The target is a substitution energy of 3.03 eV, within 0.20 eV. There are 13 magnesium-doped crystals that contain nitrogen to choose from. Each is calculated in turn with r2SCAN in VASP. Earlier calculations give the change in volume per atom of each candidate. The table lists these values.

| candidate | crystal structure | defect | change in volume (%) |
|---|---|---|---|
| NaNO3 | R-3c | Mg-doped, cell of 40 atoms | −3.0 |
| GaIn5N6 | P31m | Mg-doped, cell of 36 atoms | −0.9 |
| InN | wurtzite | Mg-doped, cell of 36 atoms | −1.0 |
| Ga2InN3 | P6_3mc | Mg-doped, cell of 36 atoms | 0.5 |
| InAlN2 | P3m1 | Mg-doped, cell of 36 atoms | 1.0 |
| Ga4PN3 | P3m1 | Mg-doped, cell of 32 atoms | 0.3 |
| Al5InN6 | Cm | Mg-doped, cell of 36 atoms | 1.2 |
| Sc5In2N7 | C2/m | Mg-doped, cell of 28 atoms | −0.5 |
| AlN | wurtzite | Mg-doped, cell of 36 atoms | 1.3 |
| Al3Ga3PN5 | P3m1 | Mg-doped, cell of 36 atoms | 0.7 |
| GaAl3N4 | Pm | Mg-doped, cell of 32 atoms | 1.4 |
| WN | WC type | Mg-doped, cell of 36 atoms | −0.3 |
| ScAlN2 | Cm | Mg-doped, cell of 24 atoms | −0.6 |

For magnesium-doped crystals that contain nitrogen, earlier results link the change in volume per atom and the substitution energy. A larger change in volume per atom mostly means a higher substitution energy. The choice of candidates follows this rule.

Mg-doped InAlN2 is the first candidate. It gives 2.35 eV. The value falls short of the target. Mg-doped GaAl3N4, whose change in volume per atom is larger at 1.4 %, is calculated next. It gives 3.53 eV. A straight line through the last two points suggests a change in volume per atom of about 1.2 %. The candidate left that comes nearest is Mg-doped Al5InN6, with 1.2 %. It gives 3.13 eV. This crystal meets the target. The search took three runs.